This entry records a search for the shear strain between [001] and [010] at which GaAl3As4 (Cm) has a band gap of 1.60 eV, to within 0.01 eV. All runs use HSE06@PBE in GPAW. The structures used here are those obtained from a relaxation with r2SCAN. Only the settings 0, +1.5, +3 and +4.5 % were available for the calculations.

At +1.5 %, the result was 1.72 eV.

The value exceeds the target, and one run alone does not indicate the direction. A second run at 0 % gave 1.76 eV.

The result moved away from the target, so the setting was changed in the opposite direction, to +3 %. It gave 1.66 eV.

A straight line through the last two runs reaches the target at about +4.8 %. The nearest available setting, +4.5 %, gave 1.60 eV.

The target is thus met within the tolerance, and the search concludes.